The biaxial strain in the (11-20) plane at which Al2AsP (P3m1) reaches a given density

The question here is what biaxial strain in the (11-20) plane brings the density of Al2AsP (P3m1) to 3.15 g/cm³, within 0.01 g/cm³. Runs with r2SCAN in GPAW are used to find it. The data set contains runs for -2.4, -1.2, 0, +1.2 and +2.4 %, and for no other settings.

A first run is made at 0 %. It gives 3.05 g/cm³.

We know that stretching a crystal usually lowers its density. With the value so far too low, the next run is placed at -2.4 %. It gives 3.15 g/cm³. That lies close enough to the target of 3.15 g/cm³, so no further runs are needed.